For Hf3Nb3C2N4 (C2/m), the strain along [100] under uniaxial stress is varied until the calculated uniaxial stress equals −1.3 GPa within 0.3 GPa. All runs use PET-OMat-S in UPET. Calculations are available only at the settings -1, -0.5, +0.5 and +1 %.

The initial run is made at −1 % and gives −2.9 GPa. At this stage the value was too low. It is known that more stretching needs more tensile stress. The search therefore turned to +0.5 %, and the result was 1.5 GPa.

A straight line through the last two runs reaches the target at about −0.45 %. The nearest available setting is −0.5 %, which gives −1.4 GPa. The result falls within the tolerance, which ends the search after three runs.